Biaxial strain in the (010) plane and the band gap of Al3Ga2InN6 (Cm)

For Al3Ga2InN6 (Cm), the question was at which biaxial strain in the (010) plane its band gap would equal 2.286 eV, within 0.040 eV. It was answered with PBE calculations run in VASP. The calculations could be set up only at the following settings: -2.4, -1.2, 0, +1.2 and +2.4 %.

At 0 %, the first result was 1.963 eV. The result lay below the target, and a second point was needed to find the direction. At -1.2 % the value was 2.155 eV. From the last two runs, a linear estimate placed the target near -2.0 %. The closest setting that could be used was -2.4 %, where the value was 2.275 eV. This met the target within the tolerance. In all, three runs were made.